# Finding the pressure that gives Sc2ZnSnO6 (P-6m2) its desired lattice parameter a

The aim here is to find the pressure at which Sc2ZnSnO6 (P-6m2) attains a lattice parameter a of 3.4618 Å, to within 0.0020 Å. The answer comes from calculations with PBEsol, run in GPAW. Calculations are available only at the following settings: 0, 2, 4 and 8 GPa.

A first calculation at 8 GPa yields 3.4429 Å. It is well established that pressure usually shortens the lattice parameters. As the current result was too low, the setting 4 GPa was the sensible next choice, and it returned 3.4618 Å. That is close enough to the target of 3.4618 Å, so the search stops after two runs.